This part records a search among 12 crystals that contain selenium for a mean nearest-neighbour distance of 2.333 Å, within 0.020 Å. Each candidate was calculated on its own with rev-vdW-DF2 in VASP 6.6.1. For all candidates the mean atomic mass was known beforehand, as listed here.

```json
[
  {"candidate": "Cd4TeSe2S", "structure": "P4mm", "mean atomic mass (u)": 95.91},
  {"candidate": "Sc4Ge2Te5Se3", "structure": "R3m", "mean atomic mass (u)": 85.71},
  {"candidate": "Cr4Se3Cl4O", "structure": "Pmm2", "mean atomic mass (u)": 50.22},
  {"candidate": "Pd2Se3S", "structure": "Pc", "mean atomic mass (u)": 80.30},
  {"candidate": "TiTeSe", "structure": "R3m", "mean atomic mass (u)": 84.81},
  {"candidate": "ZrHfTiSe6", "structure": "P3m1", "mean atomic mass (u)": 87.93},
  {"candidate": "CuReSe2S2", "structure": "P3m1", "mean atomic mass (u)": 78.64},
  {"candidate": "Sn3Se2S4", "structure": "P3m1", "mean atomic mass (u)": 71.37},
  {"candidate": "PtSnSe2S2", "structure": "Cm", "mean atomic mass (u)": 89.31},
  {"candidate": "VSn2Se6", "structure": "R-3", "mean atomic mass (u)": 84.69},
  {"candidate": "Ta3WTe6Se2", "structure": "P3m1", "mean atomic mass (u)": 137.52},
  {"candidate": "ZrSeS", "structure": "P3m1", "mean atomic mass (u)": 67.42}
]
```

I chose candidates using a trend from earlier results for crystals that contain selenium. Within this group, a higher mean atomic mass is mostly accompanied by a larger mean nearest-neighbour distance.

I started with Sn3Se2S4, whose mean nearest-neighbour distance came out as 2.635 Å. The value lies above the target, so I went on to Cr4Se3Cl4O, whose mean atomic mass is lower (50.22 u). It gave 2.328 Å. With this result within the tolerance, the search is over after two runs, and this is the crystal I was after.